**How I found the pressure for a chosen volume per atom in Nb (bcc)**

I wanted to find the pressure at which Nb (bcc) has a volume per atom of 17.88 Å³, give or take 0.03 Å³, and used r2SCAN in GPAW to get there. Runs are only possible at 0, 1.5, 3 and 6 GPa, so I'll stick to those.

My first run was at 3 GPa, which gives 17.74 Å³. So far the value is too low. We know that pressure lowers the volume per atom, so the next setting I tried was 0 GPa. It gave 18.04 Å³. Fitting a straight line to the last two points puts the target near 1.6 GPa, so I ran the closest available setting, 1.5 GPa, and got 17.89 Å³. That falls inside the tolerance, and the search took three runs in total.